A search over crystals of space group Cmmm for a set formation energy

Exercise: which of 11 crystals of space group Cmmm has a formation energy of −0.801 eV/atom, within 0.070 eV/atom? The formation energy is calculated with PBEsol in VASP 6.6.1, one candidate at a time. Each candidate comes with a known mean atomic mass, shown in the table.

```
candidate,mean atomic mass (u)
Ni3PtSi4,60.4
Al3Ni2Pt,65.6
Fe4Co3Pt,74.4
MgBi2O6,59.8
TiTaAl6,48.8
Mg3ZnO4,25.3
TiNi2IrSi8,48.5
In3Ni2Cu,87.6
TiNbMo2,83.2
VMo,73.4
Zn2SiO4,31.8
```

Earlier results for crystals of space group Cmmm show that those with a higher mean atomic mass mostly have a higher formation energy. We use this to choose the next candidate.

1. The first candidate is Fe4Co3Pt. Its formation energy comes out as −0.006 eV/atom.
2. The value is above the target. The next candidate should have a lower mean atomic mass. We take MgBi2O6, whose mean atomic mass is 59.8 u. The result is −1.301 eV/atom.
3. Fit a straight line to the last two results. The target then lies at a mean atomic mass of roughly 65.4 u. So we take Al3Ni2Pt, whose mean atomic mass is 65.6 u. It gives −0.764 eV/atom.

This matches the target of −0.801 eV/atom, so this crystal is the answer.